At which pressure does the lattice parameter b of ZrHf3N2 (Amm2) reach 7.37 Å, within 0.01 Å? We answer this with PET-OMat-S calculations in UPET. Calculations can be done at 0, 5, 10, 15 and 20 GPa only.

A first calculation at 20 GPa yields 7.29 Å.

The last result is too low, and pressure usually shortens the lattice parameters. The next setting is 15 GPa. It yields 7.36 Å. The target is met within the tolerance, and the search is complete.